At which strain along [001] under uniaxial stress does the Fermi velocity of TiMo (Cmmm) reach 4.44 ×10⁵ m/s, within 0.03 ×10⁵ m/s? Calculations with r2SCAN+rVV10 in VASP 6.6.1 answer this. A run can be set up at -1.5, 0, +1.5 and +3 %, but not at any other setting.

At +3 %, the first value is 4.26 ×10⁵ m/s. The first result, from a setting at the edge of the range, falls short of the target. What is left lies on one side of that setting. The run with +1.5 % follows, and its result is 4.44 ×10⁵ m/s. That lies within the tolerance around the target of 4.44 ×10⁵ m/s. The search stops here.